The question here is which biaxial strain in the (11-20) plane sets the in-plane stress of ZnS (wurtzite) to 1.449 GPa, within 0.400 GPa, and we answer it with Stillinger-Weber calculations in LAMMPS 22 Jul 2025. Only the settings -3, -1.5, +1.5 and +3 % are open to calculation.

We start at −1.5 % and obtain −1.693 GPa. The value so far is too low. Since more stretching needs more tensile stress, the next run moves to +1.5 %, which gives 1.385 GPa. This lies within the tolerance of the target, so the search ends.